**Among crystals of space group P-3m1, one crystal with the wanted effective hole mass**

Calculations with WC in FLEUR MaX-R8.1 are made for one candidate after another, to find which of 11 crystals of space group P-3m1 has an effective hole mass of 0.5 mₑ within 0.1 mₑ. Structural relaxation had been carried out earlier with PBEsol, not with the method of these calculations.

For each candidate, previous calculations provide the band gap, as shown below.

```
candidate  band gap (eV)
CaZn2As2            0.42
Sc2GaN3             0.73
ScGa2InO6           2.10
CaMg2Bi2            0.52
Mg3Te2S             0.46
Mg2ZnO3             3.08
Li5AgCl6            3.24
Sc2GaInO6           2.12
Al2GaInO6           2.62
Ga2InBiO6           0.83
CaBe2P2             0.64
```

The choice is guided by earlier results for crystals of space group P-3m1: in these, a larger band gap mostly accompanies a larger effective hole mass.

1. First, CaZn2As2 is calculated, giving 0.1 mₑ.
2. As the value is below the target, Ga2InBiO6 is tried next, having a larger band gap (0.83 eV). It yields 2.1 mₑ.
3. By a linear estimate from the last two results, the target corresponds to a band gap of about 0.50 eV. The nearest remaining candidate is CaMg2Bi2, at 0.52 eV. It gives 0.1 mₑ.
4. A linear estimate places the target at a band gap of about 0.58 eV. Among the remaining candidates, CaBe2P2 is nearest with 0.64 eV, and its result is 0.3 mₑ.
5. The value lies below the target. The next candidate has a larger band gap: Sc2GaN3, at 0.73 eV, which gives 0.7 mₑ.

The search ends here without a match. On the results so far and the rule guiding the search, the sought crystal should have a band gap between 0.64 eV and 0.73 eV, but none of the untried candidates falls in that range. The nearest result was that of Sc2GaN3, at 0.7 mₑ.